## Tuning the volume per atom of Si3Sn (P-4m2) through the biaxial strain in the (001) plane

We want to know the biaxial strain in the (001) plane for which the volume per atom of Si3Sn (P-4m2) comes to 23.15 Å³ within 0.03 Å³. Calculations with r2SCAN, carried out in VASP 6.6.1, will tell us. The set of possible settings is fixed: runs can be made at -0.75, 0, +0.75 and +1.5 %, but not at any other value.

At 0 %, where we start, the calculation gives 23.39 Å³.

Since the value is too high and stretching a crystal usually gives it more volume, there is no need to test settings on the other side. The next run, at −0.75 %, produces 23.17 Å³. Since the value now falls within the tolerance, no further runs are needed, and the search finishes after two runs.